We want to find the biaxial strain in its plane at which WS2 (single layer) has a minimum direct gap of 1.77 eV, give or take 0.03 eV. The runs use r2SCAN in GPAW 26.7.0. The set of settings that can be run is fixed to -2, -1, 0, +1 and +2 %.

Running at 0 % first, we obtain 1.92 eV. That is too high, and one run does not tell us which way to go, so we try −1 % next. It gives 2.07 eV.

Drawing a straight line through the last two points puts the target near +1.0 %. We run at +1 %, the closest setting we can use, and get 1.79 eV. This meets the target within the tolerance. The search took three runs in total.